## Search for the strain along [100] under uniaxial stress that gives AlAgSe2 (I-42d) the wanted volume per atom

Using the unnamed code with r2SCAN, a series of runs for AlAgSe2 (I-42d) was made to locate the strain along [100] under uniaxial stress that gives a volume per atom of 24.698 Å³ to within 0.009 Å³. Runs are restricted to -2, -1, 0, +1 and +2 %.

Starting at 0 %, the calculation yields 24.616 Å³.

Because stretching a crystal usually gives it more volume, a result that is too low points to +2 % as the next setting. That run gives 24.698 Å³. This lies within the tolerance, so the search ends here.